### Finding the pressure that gives GaN (zinc blende) a chosen lattice parameter a

We want the pressure at which GaN (zinc blende) has a lattice parameter a of 4.5056 Å. A deviation of up to 0.0020 Å is acceptable. The calculations use Stillinger-Weber in LAMMPS 22 Jul 2025. Only the settings 0, 1.5, 3 and 4.5 GPa are open to us.

We begin at 0 GPa. The result is 4.5122 Å. So far the value is too high. We know that pressure usually shortens the lattice parameters. The search therefore moves to 3 GPa. The result is 4.4907 Å.

Fitting a straight line to the last two runs gives about 0.9 GPa. So the next run is at 1.5 GPa. It gives 4.5013 Å. Consider the neighbours 0 GPa and 1.5 GPa. One result lies below 4.5056 Å, the other above. Both lie outside the tolerance. The closer of the two is 1.5 GPa, at 4.5013 Å. Drawing a straight line between them gives about 0.9 GPa for the target.